**Searching films with (100) faces that contain silicon for a given work function**

Among 11 films with (100) faces that contain silicon, we seek a work function of 4.484 eV, allowing a deviation of 0.050 eV. Calculations with PBEsol in the unnamed code proceed one candidate at a time.

Previous calculations provide the mean nearest-neighbour distance of all candidates, and the following table summarizes them.

```
candidate         crystal structure                     film  mean nearest-neighbour distance (Å)
NiPtSi(100)                   I-4m2                    9.7 Å                               2.3391
NiPdSiGe(100)                Pmn2_1                    5.2 Å                               2.3062
Zr2SiGe(100)                 Pmn2_1                   11.5 Å                               2.5897
Hf2SiGe3(100)                     –   8 Å, Si at the surface                               2.6008
NiPdSi2(100)                 Pmn2_1                    8.5 Å                               2.2930
ZrTiSi2(100)                 P2_1/m                   15.4 Å                               2.5414
Pt2SiGe(100)                 Pmn2_1                    7.3 Å                               2.4010
HfTiSi3Ge(100)                   C2                    8.6 Å                               2.5604
Ru2Si(100)                     Pnma                   10.5 Å                               2.4375
Hf3Ta2NbSi4(100)                  –  14 Å, Nb at the surface                               2.5551
Si5Ge4C(100)                   Imm2                    7.5 Å                               2.1781
```

The choice of the next candidate follows a trend seen in earlier results for films with (100) faces that contain silicon: a larger mean nearest-neighbour distance mostly comes with a smaller work function.

The first candidate is HfTiSi3Ge(100), and its work function comes out as 4.113 eV.

This result is too low, so we turn to a crystal with a smaller mean nearest-neighbour distance: Ru2Si(100), whose mean nearest-neighbour distance is 2.4375 Å. It gives 4.509 eV.

The crystal therefore satisfies the condition, and the search stops here.